We sought the biaxial strain in the (0001) plane at which the volume per atom of TaP (WC type) reaches 15.70 Å³, within 0.04 Å³, using PBE calculations in VASP. Runs are available at -1.2, 0, +1.2 and +2.4 % and at no other settings.

At 0 %, the calculated value is 15.93 Å³.

The value obtained so far is too high. Since stretching a crystal usually gives it more volume, the next run was made at −1.2 %, which gives 15.69 Å³.

This lies within the tolerance, and the search ends here.